Screening films that contain aluminium for a target electron affinity

Task: find which of 9 films that contain aluminium has an electron affinity of 4.078 eV, within 0.030 eV. The electron affinity is calculated for one candidate at a time with r2SCAN in VASP.

The table lists the band gap for each candidate, taken from earlier calculations.

```
candidate           crystal structure                    film  band gap (eV)
Al2In3As3P2(11-20)                R3m                   6.2 Å            0.9
InAlSb2(11-20)                   P3m1                   8.9 Å            1.3
Al2PN(11-20)                     P3m1                   6.9 Å            2.0
Al2SbP(110)                         –   9 Å, P at the surface            1.1
Al2InBP4(11-20)                  P3m1                   3.8 Å            1.6
Al2SbAs(110)                        –  9 Å, As at the surface            1.2
InAlN2(11-20)                     R3m                   6.6 Å            1.3
AlIn2P3(010)                       Cc                   7.0 Å            1.9
GaAlN2(11-20)                     R3m                   6.3 Å            2.4
```

In earlier results on films that contain aluminium, band gaps and electron affinities mostly move in opposite directions, a larger band gap going with a smaller electron affinity. The search relies on this. First, InAlSb2(11-20) is calculated. Its electron affinity is 3.835 eV. Too low. A candidate with a smaller band gap is next, Al2In3As3P2(11-20) (0.9 eV), which gives 4.622 eV. Linear estimate: band gap of about 1.2 eV. Nearest remaining candidate: Al2SbAs(110) (1.2 eV), giving 4.065 eV. The search stops here, since this crystal matches 4.078 eV.